Selecting among crystals of space group C2/m by longitudinal speed of sound

Among 11 crystals of space group C2/m, we searched for one with a longitudinal speed of sound of 5.02 km/s, within 0.10 km/s, calculating the longitudinal speed of sound with PBE in the unnamed plane-wave code for one candidate at a time. For each candidate, the volume per atom had been obtained in earlier calculations. These values are shown below.

| candidate | volume per atom (Å³) |
|---|---|
| Cd2As2O7 | 14.358 |
| Li7InO4 | 13.191 |
| InCu7O4 | 14.723 |
| InAu7O4 | 19.271 |
| HfTiMo2C4 | 10.828 |
| ZrHfO4 | 14.450 |
| ZnWO3 | 11.671 |
| NaNiO2 | 10.243 |
| Pb6Te2SeS3 | 30.208 |
| KSn2BiO6 | 18.613 |
| InAg7O4 | 19.282 |

Candidates were chosen according to earlier findings for crystals of space group C2/m, in which a larger volume per atom mostly accompanied a lower longitudinal speed of sound.

We began with NaNiO2, which gave 6.47 km/s. This result was too high, so a crystal with a larger volume per atom was taken next: InCu7O4, with 14.723 Å³, gave 3.94 km/s. A linear estimate based on the last two results gave a volume per atom of about 12.811 Å³. The candidate Li7InO4, with 13.191 Å³, was closest and resulted in 4.77 km/s. A linear estimate from the last two results indicated a volume per atom of about 12.730 Å³. The nearest remaining candidate, ZnWO3 (11.671 Å³), yielded 5.12 km/s. This crystal was therefore identified as the one sought, and the search ended after four runs.